Finding the strain along [001] under uniaxial stress that gives SrC2 (I4/mmm) a target mean nearest-neighbour distance

At which strain along [001] under uniaxial stress does the mean nearest-neighbour distance of SrC2 (I4/mmm) come to 1.767 Å, within 0.002 Å? Calculations with PBEsol in VASP 6.6.1 answer the question. For this question, the data set offers runs at 0, +1, +2 and +3 % and nowhere else.

Starting at 0 %, the calculation gives 1.756 Å. Because the value is too low and stretching a crystal usually moves its atoms apart, the search chooses +2 % next. That run returns 1.779 Å.

A straight line through the last two runs reaches the target at about +1.0 %. The nearest available setting is +1 %, which gives 1.768 Å. This meets the target. The answer is +1 %, which gives 1.768 Å.